The task is to identify, from 9 lead-doped crystals that contain tin, a crystal whose substitution energy equals 1.500 eV within 0.070 eV. I proceed candidate by candidate, calculating the substitution energy with HSE06 in the unnamed code.

From earlier calculations, the distance to the site's neighbours of each candidate is already known. I list these values in the following table.

```
candidate,crystal structure,defect,mean distance to neighbours (Å)
Pd9Sn2Bi,P4/mmm,"Pb-doped, cell of 24 atoms",2.8630
Cu2ZnSnS4,I-4,"Pb-doped, cell of 32 atoms",2.7554
Mo3Sn,Pm-3n,"Pb-doped, cell of 32 atoms",2.8587
Ba2SnO4,I4/mmm,"Pb-doped, cell of 35 atoms",2.1470
InNi3Sn2,P6/mmm,"Pb-doped, cell of 36 atoms",2.6610
CuSn2Sb3,Cc,"Pb-doped, cell of 36 atoms",2.9161
Ba5Ga5Sn,P-6m2,"Pb-doped, cell of 44 atoms",3.5545
Zn2GeSnAs4,I-4,"Pb-doped, cell of 40 atoms",2.6809
Ti5Sn3,P6_3/mcm,"Pb-doped, cell of 32 atoms",2.9381
```

For lead-doped crystals that contain tin, previous results indicate that the substitution energy is mostly lower when the distance to the site's neighbours is larger. This tells me which candidate to take next.

1. The search starts with Pb-doped Ba2SnO4. Its substitution energy is 2.889 eV.
2. Too high. The next choice is therefore Pb-doped Cu2ZnSnS4, with a larger distance to the site's neighbours of 2.7554 Å. Its result is 2.018 eV.
3. This is too high, so I turned to a crystal with a larger distance to the site's neighbours: Pb-doped CuSn2Sb3, whose distance to the site's neighbours is 2.9161 Å. It gives 0.352 eV.
4. The straight line through the previous two points meets the target at a distance to the site's neighbours near 2.8054 Å. I chose Pb-doped Mo3Sn, at 2.8587 Å, as the nearest remaining candidate and found 1.512 eV.

I stop here, since this crystal meets the target of 1.500 eV.